# Search over strain along [11-20] under uniaxial stress for a target density in TaMoN2 (P-6)

For TaMoN2 (P-6), the goal is a density of 11.114 g/cm³ within 0.006 g/cm³, and the strain along [11-20] under uniaxial stress that gives it is sought through PBE calculations in SIESTA. The available settings were limited to 0, +1, +2 and +3 %.

With the setting at 0 %, the first result is 11.193 g/cm³.

The value so far is too high. Since stretching a crystal usually lowers its density, the next setting is +2 %, which gives 11.116 g/cm³. Here the target of 11.114 g/cm³ is met within the tolerance, after two runs in total.